**Selecting from films with (001) faces by ionisation energy**

Which of 15 films with (001) faces has an ionisation energy within 0.10 eV of 4.20 eV? Candidates are calculated one by one with r2SCAN in the unnamed code.

The mean nearest-neighbour distance of each candidate is known from earlier calculations and is listed below.

```
candidate         crystal structure                     film  mean nearest-neighbour distance (Å)
Pb2TeSe(001)                   C2/m                   14.5 Å                                2.994
Th2CeO6(001)                   Immm                   11.7 Å                                2.306
HfSe2(001)                   P2_1/c                    6.6 Å                                2.529
PbSe(001)                 rock salt                    9.4 Å                                2.986
BaO2(001)                    I4/mmm                   13.7 Å                                1.878
RuS2(001)                      Pa-3                    5.6 Å                                2.205
MgNb2S4(001)                   Pnnm                    6.7 Å                                2.415
ZnSb(001)                      Pbca                   12.1 Å                                2.599
Al2Ga2GeO8(001)                C2/m                    7.6 Å                                1.811
ScVO4(001)                   I4_1/a                    7.9 Å                                1.786
SrHfO3(001)                    Pnma                    8.6 Å                                2.107
LaYO3(001)                     C2/m                   11.4 Å                                2.279
NaSb(001)                    P2_1/c                   16.4 Å                                3.038
Sr10N5Cl2F3(001)                  –  13 Å, Cl at the surface                                2.572
MgSiO3(001)                    C2/m                   16.7 Å                                1.690
```

The candidates are films with (001) faces. For such films with (001) faces, earlier results link a larger mean nearest-neighbour distance with a lower ionisation energy in most cases. The choice relies on this link. NaSb(001) is calculated first and gives 3.52 eV. The result is too low, so the next candidate has a smaller mean nearest-neighbour distance: PbSe(001), at 2.986 Å. It gives 4.63 eV. Since the value is above the target, a crystal with a larger mean nearest-neighbour distance is chosen next. This is Pb2TeSe(001) (2.994 Å), which gives 4.24 eV. The value falls inside the tolerance. This is the crystal the search was for.